The goal is a lattice parameter a of 6.1045 Å for FePd2Pt (Heusler), within 0.0040 Å. We change the pressure and calculate the lattice parameter a with PBEsol, using GPAW 26.7.0. Pick the setting from this list: 0, 2, 4, 6 and 8 GPa. Other values cannot be run.

At 0 GPa, the first run gives 6.1309 Å.

The current value is too high. Because pressure usually shortens the lattice parameters, the next setting is 2 GPa. This run gives 6.1115 Å.

The step helped, but not enough. The next run is further on, at 4 GPa. It gives 6.0930 Å.

We stop here. The target of 6.1045 Å lies between the values from 2 GPa and 4 GPa, and no setting lies between them. Both values are outside the tolerance. 2 GPa comes closest with 6.1115 Å. Interpolation gives an estimate of about 2.8 GPa.